Which of 8 crystals that contain sodium has a band gap of 2.394 eV, to within 0.100 eV? To answer this, the band gap is calculated for individual candidates in turn, using TASK in VASP. The crystal structures used here had previously been relaxed with PBEsol. For all candidates, the mean atomic mass is available in advance, as given in the following table.

| candidate | structure | mean atomic mass (u) |
|---|---|---|
| KNa3H4S4 | P1 | 20.03 |
| K3NaH4S4 | P1 | 22.71 |
| CsNa2As | Heusler | 63.45 |
| NaNbS3 | Amm2 | 42.42 |
| CsNa2Bi | Heusler | 96.97 |
| NaHS | Pmc2_1 | 18.69 |
| CsNa2P | Heusler | 52.47 |
| NaGaS2 | I-42d | 39.21 |

Among crystals that contain sodium, a higher mean atomic mass has in earlier results mostly gone with a smaller band gap. The choice of candidates is guided accordingly.

The initial candidate is K3NaH4S4, which gives 5.625 eV. The result lies above the target, so CsNa2As is taken next because of its higher mean atomic mass of 63.45 u. It gives 2.454 eV. This crystal meets the target of 2.394 eV within the tolerance and is the one sought.